# Target density of states near the Fermi level of BaSi2 (CdI2 type): scan over thickness of a film with (11-20) faces

Calculations with PBE in PySCF 2.15.1 were run for BaSi2 (CdI2 type) to find the thickness of a film with (11-20) faces giving a density of states near the Fermi level of 0.273 states/eV per atom, within 0.001 states/eV per atom. Calculations were possible only at 6.1, 8.2, 10.2 and 12.2 Å, so the search was restricted to these settings.

We started at 6.1 Å, which gave 0.547 states/eV per atom. The opening run sat at one end of the range of settings, and its result was too high. That left settings on one side only, and the run at 10.2 Å that followed gave 0.275 states/eV per atom. Since the last step had not gone far enough, the next run was at 12.2 Å. The result was 0.273 states/eV per atom. This was close enough to the target, and we stopped the search at that point.

Below, the runs are listed in the order they were made.

\begin{tabular}{lr}
\hline
thickness (Å) & DOS within 0.2 eV of the Fermi level (states/eV per atom) \\
\hline
6.1 & 0.547 \\
10.2 & 0.275 \\
12.2 & 0.273 \\
\hline
\end{tabular}